### Screening crystals of space group P2_1/c by band gap

We look for a crystal among 12 crystals of space group P2_1/c with a band gap of 2.52 eV. A result within 0.20 eV counts. Each candidate is calculated on its own with PBE0@PBE in GPAW. The crystal structures were relaxed with PBEsol before these calculations. The mean atomic mass of each candidate is already known. It is listed below.

```
candidate  mean atomic mass (u)
ZrHfO4                       56
BaGa2As2                     85
ZrO2                         41
La2CdSnO6                    60
ZrSe2                        83
SrMgO4                       29
NbNO                         41
WMoO6                        47
SrGa2As2                     75
ZrS2                         52
Zn3Sb2O8                     44
Ca2ZrSnS6                    48
```

Earlier results for crystals of space group P2_1/c show a trend. Those with a higher mean atomic mass mostly have a smaller band gap. I used this to choose the next candidate.

The search begins with NbNO. Its band gap is 3.72 eV. That value is too high. We move to a higher mean atomic mass and take ZrS2, whose mean atomic mass is 52 u. The result is 2.20 eV. The last two results give a linear estimate of about 50 u for the mean atomic mass. Among those left, Ca2ZrSnS6 is nearest, at 48 u. It gives 2.27 eV. This is too low. So we pick a crystal with a lower mean atomic mass: Zn3Sb2O8, with 44 u. It gives 3.51 eV. From the last two results, a straight line suggests a mean atomic mass near 47 u. We take WMoO6, whose mean atomic mass is 47 u. The result is 2.36 eV. The value is close enough to 2.52 eV. This crystal is the answer.